## Finding the strain along [0001] under uniaxial stress that gives LiNbO3 (R3c) a target uniaxial stress

At which strain along [0001] under uniaxial stress does the uniaxial stress of LiNbO3 (R3c) come to 3.2 GPa, within 0.3 GPa? We answer this with PBEsol calculations in VASP 6.6.1. Runs are available at -1.6, -0.8, +0.8 and +1.6 % and at no other setting.

The search begins at −0.8 %, which gives −1.6 GPa. With the value too low, the study turns to the side that the physics favours, because more stretching needs more tensile stress. It runs +1.6 % and obtains 3.1 GPa. That meets the target of 3.2 GPa: +1.6 % gives 3.1 GPa, and the search ends after two runs.